### Tuning the lattice parameter a of BeTe (NiAs type) by pressure

Aim of this experiment: find the pressure that brings the lattice parameter a of BeTe (NiAs type) to 3.606 Å (tolerance 0.010 Å). Method: r2SCAN, as implemented in VASP. The runs can only be carried out at the following settings: 0, 5, 10 and 20 GPa.

We start at 0 GPa and obtain 3.855 Å. Known from physics: pressure usually shortens the lattice parameters. With the current value too high, the search moves to 5 GPa and obtains 3.771 Å. The last two runs, joined by a straight line, point to roughly 14.8 GPa. At 10 GPa, the nearest setting available, the result is 3.704 Å. A straight line through the last two runs reaches the target at about 17.3 GPa. The nearest available setting is 20 GPa, which gives 3.601 Å. With this, the target of 3.606 Å is met within the tolerance, and the search stops.